Adjusting pressure to reach a target volume per atom in MoC (WC type)

To find the pressure at which MoC (WC type) has a volume per atom of 10.22 Å³ within 0.03 Å³, runs at several settings are calculated with PBE in Quantum ESPRESSO. Calculations are available only at 0, 5, 10, 15 and 20 GPa.

Starting at 0 GPa, the result is 10.38 Å³.

The value found up to this point is too high. Pressure lowers the volume per atom, so the search moves to 5 GPa, where the result is 10.23 Å³. That is close enough to the target of 10.22 Å³, and the search stops here.